This entry finds the strain along a shortest lattice vector under uniaxial stress at which the electron affinity of GeSnBi4Te8 (single layer) reaches 4.462 eV, within 0.009 eV. Calculations with PBEsol in GPAW supply each value. Only the settings -1, 0, +1 and +2 % are available for this search.

Starting at 0 %, the calculation gives 4.326 eV. This is below the target. One run does not show which way to move, so a second run follows at +1 %. It gives 4.389 eV. A straight line through the last two runs reaches the target at about +2.2 %. The nearest available setting is +2 %, and it gives 4.459 eV. The value falls within the tolerance of the target, which ends the search.